Determination of the pressure at which Te3O4 (Pmmm) attains a target lattice parameter c

The aim was to find the pressure at which the lattice parameter c of Te3O4 (Pmmm) reached 8.2557 Å within 0.0200 Å. This was determined from PBE+D3(BJ) calculations in VASP. The grid of settings comprised 0, 2, 4, 6 and 8 GPa only.

Starting at 0 GPa, we obtained 8.5547 Å. The run so far had given a value that was too high. The next setting, 4 GPa, was taken on the side indicated because pressure usually shortens the lattice parameters. It yielded 8.3651 Å. A straight line through the last two runs reached the target at about 6.3 GPa. The nearest available setting was 6 GPa, which gave 8.2989 Å. From the last two points, a linear estimate put the target at roughly 7.3 GPa. The closest setting, 8 GPa, was used next and gave 8.2435 Å. This was within the tolerance, and the search ended.